### Adjusting pressure to set the lattice parameter a of In3TeSeS (Cm)

The aim was a lattice parameter a of 19.8654 Å for In3TeSeS (Cm), with a tolerance of 0.0500 Å, reached by varying the pressure. All runs were done in the unnamed code at the r2SCAN+D3(BJ) level. Runs were available for 0, 1.5, 3 and 4.5 GPa, and only for these.

The first run, at 4.5 GPa, gave 19.6632 Å. It is known that pressure usually shortens the lattice parameters. With the value too low, 3 GPa was chosen next and gave 19.8856 Å. With this the target of 19.8654 Å was met within the tolerance, and the search stopped. Interpolated between the runs, exactly 19.8654 Å would have been reached at about 3.14 GPa.